Calculations with PBE in VASP are used to find out at which biaxial strain in the (0001) plane the effective hole mass of Li2TaNbO6 (R3) equals 1.91 mₑ, to within 0.01 mₑ. Only the settings -2, -1, 0 and +1 % can be computed.

The starting point is -2 %, and the result there is 1.78 mₑ. With the first run at the edge of the available settings already too low, the search can only continue in one direction. It proceeds to -1 %, where the result is 1.86 mₑ. The last two results define a straight line that reaches the target at about -0.4 %. Since the closest setting available is 0 %, the next run uses it and gives 1.91 mₑ. That is close enough to the target of 1.91 mₑ, and the search stops after three runs.